Using PBEsol in GPAW 26.7.0, I looked for the thickness of a film with (11-20) faces that brings the electron affinity of MgZnO2 (R-3m) to 4.037 eV, to within 0.020 eV. I should say that runs are possible at 4.5, 6, 7.5 and 9 Å and at nothing in between.

The first run was at 6 Å, with a result of 3.830 eV.

That is too low, and from one run alone it isn't clear which way to go, so the second run was at 4.5 Å. It gave 4.048 eV.

That meets the target within the tolerance, so there was no need to go further. In all, the search used two runs.